## Finding the biaxial strain in the (001) plane that gives ZrRu (CsCl type) a chosen mean nearest-neighbour distance

The task is to find the biaxial strain in the (001) plane that brings the mean nearest-neighbour distance of ZrRu (CsCl type) to 2.79 Å, within 0.01 Å. Each run is a PET-MAD-S 1.6 calculation in UPET 0.3.1. Only the settings -3, -1.5, 0, +1.5 and +3 % are open to us.

We begin at 0 %. The result is 2.83 Å. So far the value is too high. We know that stretching a crystal usually moves its atoms apart. The search therefore moves to −1.5 %. The result is 2.81 Å. Draw a straight line through the last two results. It meets the target near −3.0 %. We run the nearest setting, −3 %, and get 2.79 Å. This meets the target within the tolerance. The search took three runs.